Among 13 crystals of three elements, one with a bulk modulus of 48.7 GPa within 5.0 GPa is sought. Candidates are calculated one after the other with MACE-MPA-0+D3(BJ) using MACE. Values of the formation energy, obtained in earlier calculations, are available for all candidates and are given below.

\begin{tabular}{lr}
\hline
candidate & formation energy (eV/atom) \\
\hline
In5Sb2As3 (R3m) & -0.10 \\
Mg3Zn2O5 (R-3m) & -2.37 \\
ScInN2 (P3m1) & -0.90 \\
Zn2PbI6 (R3m) & -0.83 \\
Hf4SeS7 (P3m1) & -1.66 \\
TlCu7O4 (P2/m) & -0.41 \\
AlIn7O12 (P1) & -1.93 \\
Ge2AsP (Cm) & -0.01 \\
LaLuSe3 (Pnma) & -2.01 \\
Hg7Te5Se2 (Cm) & -0.12 \\
Al3InO6 (R-3) & -2.82 \\
Ga2AsP (R3m) & -0.36 \\
AlIn3O6 (Cm) & -2.05 \\
\hline
\end{tabular}

Among crystals of three elements, a higher formation energy has generally been found to accompany a lower bulk modulus in earlier results. The selection of candidates is guided accordingly.

The first candidate is Ga2AsP, with a bulk modulus of 80.8 GPa. This value is too high, so a crystal with a higher formation energy is considered next: Ge2AsP, whose formation energy is -0.01 eV/atom. It gives 51.1 GPa. With this result, the crystal sought has been found, the target of 48.7 GPa having been met after two runs.